Finding a crystal with a given maximum zone-centre phonon frequency without LO shift among crystals that contain oxygen

The question is this. Which of 14 crystals that contain oxygen has a maximum zone-centre phonon frequency without LO shift of 3177.12 cm⁻¹, within 30.00 cm⁻¹? The maximum zone-centre phonon frequency without LO shift is calculated for one candidate at a time, with PET-MAD-S 1.6+D3(BJ) in UPET. We begin with known results. Earlier calculations provide the mean nearest-neighbour distance of each candidate, as listed below.

| candidate | mean nearest-neighbour distance (Å) |
|---|---|
| KV2HO6 (R3) | 1.72 |
| V2O5 (P2_1/m) | 1.69 |
| SnO2 (rutile) | 2.05 |
| Ba2SnPbO6 (Fm-3m) | 2.24 |
| NaScO2 (R-3m) | 2.19 |
| LaBiS2O (P4/nmm) | 2.51 |
| Li2VBiO6 (R3) | 1.88 |
| LiTaO3 (R3c) | 1.93 |
| LuYV2O8 (I-4m2) | 1.80 |
| PtO (P4_2/mmc) | 2.04 |
| Ca2SnO4 (Pbam) | 2.15 |
| AgPO3 (Fd-3m) | 1.85 |
| H6C14SN2OF2 (P-1) | 1.24 |
| PbO (P4/nmm) | 2.32 |

Earlier results suggest a rule that holds for crystals that contain oxygen. Where the mean nearest-neighbour distance is larger, the maximum zone-centre phonon frequency without LO shift is mostly lower. We follow this rule in choosing candidates. A first calculation, for PtO, gives a maximum zone-centre phonon frequency without LO shift of 691.28 cm⁻¹. Too low. We move to a smaller mean nearest-neighbour distance and select H6C14SN2OF2, with 1.24 Å. There the value is 3193.43 cm⁻¹. The search is complete after two runs. This is the crystal sought.